Goal: find the biaxial strain in the (001) plane at which the strain normal to the plane of Ta3V (P2/m) reaches −2.438 %, within 0.200 %. Calculations with PET-OMAD-S in UPET 0.3.1. The available settings are -1.6, -0.8, +0.8 and +1.6 %, and no others can be run.

At −1.6 % the result is 2.524 %. Current result: too high. Because a crystal that is stretched in a plane usually gets thinner across it, +0.8 % is the setting to try next. The run gives −1.252 %. Straight-line estimate: +1.55 %. Next run at +1.6 %, the nearest available, returns −2.362 %. Close enough to the target of −2.438 %. Search finished.

Below is each run from this entry, listed in the order it was made.

```
strain (%)  normal strain (%)
−1.6                    2.524
0.8                    −1.252
1.6                    −2.362
```